**Finding the strain along [111] under uniaxial stress that gives K2SeBr6 (Fm-3m) a chosen uniaxial stress**

Using MACE-MPA-0+D3(BJ) in MACE, we vary the strain along [111] under uniaxial stress for K2SeBr6 (Fm-3m) until its uniaxial stress comes to 0.533 GPa, within 0.050 GPa. The set of possible settings is limited to -2, -1, +1 and +2 %.

At +1 %, the first result is 0.260 GPa.

Because more stretching needs more tensile stress, a value that is too low calls for +2 % next. This run gives 0.502 GPa.

That is within the tolerance, which ends the search after two runs.